The aim is to find the biaxial strain in the (0001) plane at which Ti4C3N (R-3m) attains a mean nearest-neighbour distance of 2.112 Å, to within 0.001 Å. Calculations with PBE in VASP 6.6.1 provide the answer. We restrict the runs to -3, -2, -1 and 0 %, and no intermediate settings are computed.

A first run at 0 % returns 2.140 Å. The current result is too high, and stretching a crystal usually moves its atoms apart. The next run therefore uses -1 % and yields 2.130 Å.

From the last two runs, a linear estimate gives about -2.8 %. The nearest setting we can use is -3 %, which yields 2.111 Å. This meets the target of 2.112 Å within the tolerance, so no further runs are needed.